**Which of the crystals of space group P3m1 that contain antimony has the wanted mean nearest-neighbour distance**

Among 12 crystals of space group P3m1 that contain antimony, we look for one with a mean nearest-neighbour distance of 2.669 Å, within 0.020 Å. The mean nearest-neighbour distance is calculated for one candidate at a time with PBE+D3(BJ) in GPAW. Each candidate comes with a known mean atomic mass, as listed here.

\begin{tabular}{lr}
\hline
candidate & mean atomic mass (u) \\
\hline
AuSbI2Cl2 & 107.2 \\
CuSbPBr & 74.0 \\
AgSbI2Cl2 & 92.4 \\
GaAgSb2Se5 & 90.7 \\
SnSbBr & 106.8 \\
CuSbI2Cl2 & 85.0 \\
Ga2SbP & 73.0 \\
Al2GaSb3 & 81.5 \\
GaAuSb2Se5 & 100.6 \\
Bi2SbS3 & 106.0 \\
CuBiSbCl & 107.4 \\
Al3SbAs2 & 58.8 \\
\hline
\end{tabular}

The choice of candidates is guided by what earlier results show for crystals of space group P3m1 that contain antimony: a higher mean atomic mass usually comes with a larger mean nearest-neighbour distance.

For CuSbI2Cl2, tried first, the mean nearest-neighbour distance is 2.804 Å.

The last result lies above the target, which calls for a lower mean atomic mass. The candidate Ga2SbP, at 73.0 u, yields 2.453 Å.

Following a straight line through the latest pair of results gives a mean atomic mass of about 80.4 u. At 81.5 u, Al2GaSb3 is the closest candidate left, and it gives 2.658 Å.

The target of 2.669 Å has now been reached closely enough, and this crystal ends the search after three runs.